I sought the strain along [111] under uniaxial stress at which the uniaxial stress of Ga (I-43d) comes to 0.308 GPa with a tolerance of 0.060 GPa, running r2SCAN calculations in VASP 6.6.1 at several settings. The available data are limited to the settings -1.6, -0.8, +0.8 and +1.6 %.

I started the search at -0.8 %, where the value comes out as -0.133 GPa. The search has so far produced a value that is too low. As more stretching needs more tensile stress, the setting to try next is +1.6 %. Its result is 0.824 GPa. Drawing a straight line through the two most recent points, I expect the target at about +0.31 %. The nearest setting I can use is +0.8 %, giving 0.317 GPa. With 0.317 GPa at +0.8 %, the target is reached, after three runs in all.